### Shear strain between [110] and [001] as a control on the band gap of KNbO3 (P4mm)

The aim here is to find the shear strain between [110] and [001] at which KNbO3 (P4mm) attains a band gap of 3.41 eV, to within 0.01 eV. The band gap is computed with HSE06 in VASP 6.6.1. Calculations are available only at the following settings: 0, +1.8, +3.6 and +5.4 %.

The first run, at 0 %, gives 2.95 eV. A value that is too low at the very end of the range leaves only one direction open. The search accordingly moves to +3.6 %, where the result is 3.38 eV. The value approached the target but did not reach it. Moving on to +5.4 %, the result is 3.41 eV. That result is close enough to the target, so no further runs are needed. In total the search took three runs.